Locating the share of Al replaced by In at which AlN (zinc blende) attains a prescribed density

For AlN (zinc blende), the aim is to find the share of Al replaced by In at which the density comes to 4.827 g/cm³ within 0.200 g/cm³. Calculations with revTPSS, carried out in VASP 6.6.1, settle the matter. Only the settings 0, 25, 50, 75 and 100 % are open to calculation, which means that the value in question has to be located within this fixed set.

We begin at 0 %, where the calculation gives 3.233 g/cm³. Since the first run used a boundary setting and fell short of the target, there was no choice about the direction in which to proceed. The following run, with 25 %, gave 4.474 g/cm³. The direction was right but the step too small, so the next run is made further on, at 75 %, and gives 6.194 g/cm³. The target is now bounded by the results at 25 % and 75 %. A run at 50 %, which lies between the two, gives 5.451 g/cm³. The search ends without a setting that meets the tolerance. The neighbouring settings 25 % and 50 % give results on either side of 4.827 g/cm³, but neither lies close enough to it. The nearer of the two is 25 %, with 4.474 g/cm³, and a straight line between the two results reaches 4.827 g/cm³ at about 34 %.